Problem: at which biaxial strain in the (001) plane does the strain normal to the plane of Mg4Te3S (Cm) reach 1.60 %, to within 0.20 %? We answer this with PBEsol calculations in the unnamed code. Keep in mind that calculations are available only at -1.5, -0.75, +0.75 and +1.5 %, so the answer has to be one of these settings.

A first run at +0.75 % gives -0.87 %. So far the result is too low. Recall that a crystal that is stretched in a plane usually gets thinner across it. Following that, we try -0.75 % next and obtain 0.86 %. A linear estimate from the last two points puts the target near -1.39 %. We take the closest setting, -1.5 %, and obtain 1.70 %. The result lies within the tolerance, and we are done.